A sequence of runs with r2SCAN in VASP is carried out to identify the strain along [11-20] under uniaxial stress at which the volume per atom of BaSi2 (CdI2 type) equals 25.691 Å³ within 0.020 Å³. The settings considered here are restricted to -1.6, -0.8, 0, +0.8 and +1.6 %.

A first calculation at −1.6 % gives 25.309 Å³. It is known that stretching a crystal usually gives it more volume. With the current value too low, the calculation was therefore repeated at 0 %, which yielded 25.497 Å³. From a straight line through the two most recent results, the target is expected at about +1.65 %. The run is made at +1.6 %, the nearest available setting, and gives 25.681 Å³. With this value, the target of 25.691 Å³ is met within the tolerance, so the search was ended after three runs.

In the table below, the runs are reproduced in the order in which they were made.

```
strain (%)  volume per atom (Å³)
−1.6                      25.309
0                         25.497
1.6                       25.681
```